Which of 12 crystals of space group R-3c has a minimum direct gap of 2.1 eV, within 0.1 eV? The minimum direct gap is calculated for one candidate at a time, with WC in SIESTA 5.4.2.

Earlier calculations provide the formation energy of all candidates. They are collected in the table below.

| candidate | formation energy (eV/atom) |
|---|---|
| ScGaO3 | -2.7173 |
| LaAlO3 | -3.5089 |
| AlBiO3 | -2.2100 |
| Al2O3 | -3.1205 |
| ScAlO3 | -3.3788 |
| In2O3 | -1.6101 |
| LiTaO3 | -2.9189 |
| Ga2O3 | -1.9374 |
| ScInO3 | -2.5731 |
| ScBiO3 | -2.4491 |
| SrTiO3 | -3.3779 |
| Rh2O3 | -0.8101 |

Earlier results for crystals of space group R-3c show that those with a higher formation energy mostly have a smaller minimum direct gap. This trend guided the choice of candidates. The first calculation, for LiTaO3, gives 3.3 eV. This exceeds the target. ScBiO3 is chosen next, since its formation energy of -2.4491 eV/atom is higher. The result is 2.0 eV. This is the crystal that was looked for. No further crystals were checked.